Picking a candidate from crystals of space group P1 by band gap

Among 8 crystals of space group P1, we want one whose band gap is 1.5 eV, within 0.1 eV. The band gap is calculated for each candidate in turn, with HSE06 in VASP. Before these calculations, the structures were relaxed with a different method, r2SCAN+rVV10. We already have the mean atomic mass for all candidates, as shown in the table.

```
candidate     mean atomic mass (u)
SnSb2TeSe3                   103.8
Sn3Sb6Te7Se5                 113.1
Sn8Se7S                       95.9
SnPb2O4                       85.3
Sn4SeS3                       81.2
Sn8Se5S3                      90.0
Ge4Sn4Se7S                    84.4
Ge4Sn4SeS7                    66.8
```

Among crystals of space group P1, those with a higher mean atomic mass mostly have a smaller band gap, judging by earlier results. That shapes which candidate we try.

First up is SnSb2TeSe3, with a band gap of 0.3 eV. We fell short, so the next pick has a lower mean atomic mass. That is Sn4SeS3, with 81.2 u, giving 1.3 eV. That is too low, so we move to a crystal with a lower mean atomic mass: Ge4Sn4SeS7, at 66.8 u. It gives 1.5 eV. That matches the target of 1.5 eV, and the search ends with this crystal.